# A target formation energy among crystals that contain bismuth

Which of 8 crystals that contain bismuth reaches a formation energy of -1.70 eV/atom, within 0.08 eV/atom? We answer this with r2SCAN in the unnamed plane-wave code, calculating one candidate at a time. Earlier calculations supply these values of the mean nearest-neighbour distance for the candidates:

```
candidate,mean nearest-neighbour distance (Å)
AlInBiAs (R3m),2.58
Ga2BiSb (R3m),2.68
RbBi2 (cubic Laves),3.61
SrAgBiSe3 (P2_1/m),2.86
Sr2TaBiO6 (P4/mmm),2.23
CaBiAsO6 (P312),1.94
RuBiO3 (R3c),2.11
LiTiSnBiO6 (R3),2.02
```

Earlier results for crystals that contain bismuth show that those with a larger mean nearest-neighbour distance mostly have a higher formation energy. This guides the choice among the candidates. We start with SrAgBiSe3, whose formation energy comes out as -0.98 eV/atom. Too high, so we choose AlInBiAs, whose mean nearest-neighbour distance is smaller at 2.58 Å. Its result is -0.23 eV/atom. With AlInBiAs, the value moves away from the target, which shows that the mean nearest-neighbour distance is not the only factor at work. To bring the value down, the next candidate is CaBiAsO6, with a smaller mean nearest-neighbour distance of 1.94 Å. It gives -1.67 eV/atom. That matches the target of -1.70 eV/atom within the tolerance, and the search ends after three runs.